# Finding the biaxial strain in the (010) plane that gives GaIn2Sb2As (Imm2) a chosen density

This section looks for the biaxial strain in the (010) plane at which the density of GaIn2Sb2As (Imm2) comes to 5.525 g/cm³ (to within 0.020 g/cm³). The calculations use r2SCAN in VASP 6.6.1. Calculations can be run only at the following settings: 0, +1.2, +2.4 and +3.6 %.

The search starts at 0 %. The result there is 5.563 g/cm³. So far the result is too high. Given that stretching a crystal usually lowers its density, the setting on the side indicated is +1.2 %, and it yields 5.470 g/cm³. No available setting meets the tolerance. The neighbouring settings 0 % and +1.2 % give results on either side of 5.525 g/cm³, and the closest is 0 %, at 5.563 g/cm³. Interpolating linearly between them, the target would be reached at roughly +0.5 %.